### Biaxial strain in the (11-20) plane needed for a given effective electron mass in Mg4Ta2O9 (P-3c1)

We look for the biaxial strain in the (11-20) plane that brings the effective electron mass of Mg4Ta2O9 (P-3c1) to 1.227 mₑ, within 0.020 mₑ, using PBEsol calculations in VASP. Only the settings 0, +1, +2 and +3 % are available for runs.

A first run at +1 % yields 1.185 mₑ. Since the value is too low and the direction is not yet known, the next run is at 0 %. It gives 1.110 mₑ.

A straight line through the last two runs reaches the target at about +1.6 %. The nearest available setting is +2 %, which gives 1.271 mₑ. Neither +1 % nor +2 %, which are neighbours, gives a result within the tolerance of the target, although 1.227 mₑ lies between their results. The best is +1 % at 1.185 mₑ. Interpolating linearly gives about +1.5 % for the target.

Summary of all runs, in chronological order:

| strain (%) | electron mass (mₑ) |
|---|---|
| 1 | 1.185 |
| 0 | 1.110 |
| 2 | 1.271 |